Finding the biaxial strain in the (010) plane that gives CoCuAg2 (P2/m) the wanted density

Using VASP 6.6.1 with PBEsol, we search for the biaxial strain in the (010) plane at which the density of CoCuAg2 (P2/m) comes to 10.17 g/cm³ within 0.02 g/cm³. The calculations are limited to a fixed set of settings, namely -1.6, -0.8, 0, +0.8 and +1.6 %.

Our first run is at 0 % and gives 10.08 g/cm³.

It is well established that stretching a crystal usually lowers its density. With the current value too low, the sensible next choice is −1.6 %, and it yields 10.27 g/cm³.

A straight line through the last two runs reaches the target at about −0.76 %. The nearest available setting is −0.8 %, which gives 10.17 g/cm³.

That is within the tolerance, so the search stops here.